Question: what share of Sc replaced by Al gives ScN (rock salt) a density of 4.383 g/cm³, within 0.020 g/cm³? The runs below use PET-OMAD-S+D3(BJ) as implemented in UPET 0.3.1. Available settings: 0, 25, 50, 75 and 100 %. Calculations at other settings are not possible.

Starting at 50 %, I get 4.291 g/cm³.

This is too low. A single run does not tell me the direction, so I add a run at 0 % and get 4.518 g/cm³.

The linear estimate from the last two runs is about 30 %. I run the closest setting, 25 %, and get 4.388 g/cm³.

It matches the target of 4.383 g/cm³ within the tolerance. Search complete.

The table below lists every run described above, in the order I made them.

```
share replaced (%)  density (g/cm³)
50                            4.291
0                             4.518
25                            4.388
```